We want the pressure at which Zr3MoN4 (Cmmm) has a lattice parameter b of 9.0025 Å. A deviation of up to 0.0100 Å is acceptable. The calculations use MACE-MPA-0 in MACE. The calculations are limited to the settings 0, 3, 6 and 12 GPa.

We begin at 0 GPa. The result is 9.0988 Å. The value so far is too high. We know that pressure usually shortens the lattice parameters. This tells us which side to search. The next setting is 3 GPa, and it gives 9.0650 Å.

A straight line through the last two runs reaches the target at about 8.5 GPa. The nearest available setting is 6 GPa. It gives 9.0337 Å. The value moved toward the target without reaching it. So we go further, to 12 GPa. The result is 8.9777 Å. The results for 6 GPa and 12 GPa lie on either side of 9.0025 Å. These two settings are neighbours. Neither is within the tolerance. We therefore keep 12 GPa, whose result is 8.9777 Å. The target would be reached at about 9.3 GPa on a straight line between them.